# Matching a target in-plane stress in Ru2SiGe (P4/mmm) through the biaxial strain in the (110) plane

Using PBE in CP2K, I searched for the biaxial strain in the (110) plane at which Ru2SiGe (P4/mmm) has an in-plane stress of -6.108 GPa, within 0.900 GPa. Runs were only possible at -2, -1, +1 and +2 %, so the answer is limited to those points.

First try: +2 %, which gives 5.478 GPa. The value so far is too high. Since more stretching needs more tensile stress, the next setting to try is +1 %, which gave 3.017 GPa. Drawing a straight line through the last two points puts the target near -2.7 %. At -2 %, the closest setting available, the result is -7.948 GPa. Between -2 % and +1 % the target is crossed, so -1 % comes next. That gives -3.647 GPa. The search ends without a match. Results for -2 % and -1 % bracket -6.108 GPa, yet both miss the tolerance. Of the two, -2 % is closer (-7.948 GPa). A linear estimate puts the target at about -1.6 %.